# Which of the crystals that contain selenium has the wanted formation energy

We seek, among 13 crystals that contain selenium, one with a formation energy of -0.4993 eV/atom (tolerance 0.0300 eV/atom). Candidates are calculated one by one with PBEsol in VASP. The table gives the known mean atomic mass of each candidate.

| candidate | mean atomic mass (u) |
|---|---|
| Ti6SeS5 (P-6m2) | 43.9 |
| Hg5Se2S3 (R-3m) | 125.7 |
| Ag2HgSnSe3S (Cm) | 100.5 |
| Mg2CdHgSeS3 (Amm2) | 67.1 |
| Li2HgSiTeSe3 (Cc) | 75.9 |
| FeCu3Se2S2 (P-42m) | 58.6 |
| SnPb3Te2Se2 (Pmmm) | 144.2 |
| Tl2Bi2TeSe3 (Cm) | 148.9 |
| LiGaSeS (P2/c) | 46.9 |
| Sn2SeS (Pmm2) | 87.1 |
| Sn4Pb2Te3Se3 (P2/m) | 125.7 |
| Cd6Te2SeS3 (Cm) | 92.1 |
| ZnHg2TeSe2 (Immm) | 125.4 |

Earlier results for crystals that contain selenium show that those with a higher mean atomic mass mostly have a higher formation energy. This guides the choice.

1. Starting with Tl2Bi2TeSe3, the calculated formation energy is -0.3792 eV/atom.
2. Too high. We therefore take SnPb3Te2Se2, whose mean atomic mass is lower (144.2 u), and obtain -0.3930 eV/atom.
3. The value is too high. Moving to a lower mean atomic mass, Sn4Pb2Te3Se3 (125.7 u) gives -0.3863 eV/atom.
4. Sn4Pb2Te3Se3 does not follow the rule of thumb: its result lies further from the target. Other factors besides the mean atomic mass matter, and we continue. Since the value exceeds the target, we choose a lower mean atomic mass: ZnHg2TeSe2 (125.4 u), which gives -0.1374 eV/atom.
5. Against expectation, ZnHg2TeSe2 moved away from the target. The mean atomic mass is therefore not decisive on its own. The search continues. Since the value exceeds the target, we choose a lower mean atomic mass: Cd6Te2SeS3 (92.1 u), which gives -0.5050 eV/atom.

That matches the target within the tolerance, and the search is complete after five runs.